Which of the crystals of the CsCl type has the wanted Young's modulus

Which of 9 crystals of the CsCl type has a Young's modulus of 90.79 GPa, within 4.00 GPa? The Young's modulus is calculated with r2SCAN in the unnamed plane-wave code, one candidate at a time. Below is the mean nearest-neighbour distance for each candidate, as found in earlier calculations.

| candidate | mean nearest-neighbour distance (Å) |
|---|---|
| FeSn | 2.68 |
| ZnAu | 2.73 |
| AlRu | 2.58 |
| AlPd | 2.64 |
| AuPd | 2.77 |
| LaAl | 3.30 |
| InPd | 2.83 |
| CaAg | 3.18 |
| GaPd | 2.67 |

In earlier results for crystals of the CsCl type, mean nearest-neighbour distance and Young's modulus mostly move in opposite directions. A candidate with a larger mean nearest-neighbour distance is therefore expected to have a lower Young's modulus.

For AlRu, the first candidate, the Young's modulus comes out as 302.06 GPa.

The result exceeds the target, so a crystal with a larger mean nearest-neighbour distance follows. LaAl, with 3.30 Å, gives 78.99 GPa.

The last two results, joined by a straight line, reach the target at a mean nearest-neighbour distance of about 3.26 Å. Of those left, CaAg (3.18 Å) is closest. It gives 43.99 GPa.

The result of CaAg is further from the target, not closer. So more than the mean nearest-neighbour distance is at work. The search goes on. Since the value is too low, InPd is tried next for its smaller mean nearest-neighbour distance of 2.83 Å. It gives 94.23 GPa.

This is the crystal that was looked for, so the search ends.